**Finding a crystal with the right shear modulus among crystals of four elements**

Our question: among 11 crystals of four elements, which one has a shear modulus of 20.0 GPa, to within 3.0 GPa? Each candidate is calculated separately with PET-OMat-S in UPET. Earlier calculations give the volume per atom for every candidate, as shown in the following table.

| candidate | volume per atom (Å³) |
|---|---|
| Hg6TeSeS4 (P3m1) | 29.186 |
| MnGaCu2Te4 (I-4) | 27.887 |
| Cd2GeSnAs4 (P1) | 28.283 |
| Ca2TiNiO6 (P4/mmm) | 11.130 |
| Mg2Co3Ni3C2 (P4mm) | 10.865 |
| Al3In2BN6 (P1) | 11.127 |
| Cd6TeSe3S2 (P2) | 26.248 |
| CoNi2Mo2Si4 (P3m1) | 14.083 |
| BaNiPdAs2 (P2_1/m) | 21.781 |
| Hf2SiSnO8 (I-4m2) | 12.160 |
| Ti2Al3NiRu4 (P4mm) | 13.786 |

Earlier results for crystals of four elements show that those with a larger volume per atom mostly have a lower shear modulus. We can use this to guide our choice.

We start with Al3In2BN6. The calculation gives 109.5 GPa. We are above the target, so we go to Hg6TeSeS4, whose volume per atom of 29.186 Å³ is larger. This gives 14.4 GPa. From a linear estimate through the last two points, the target lay near a volume per atom of 28.123 Å³. The nearest candidate left was Cd2GeSnAs4, with 28.283 Å³. Its result was 18.9 GPa. This lies within the tolerance, so the search ends with this crystal.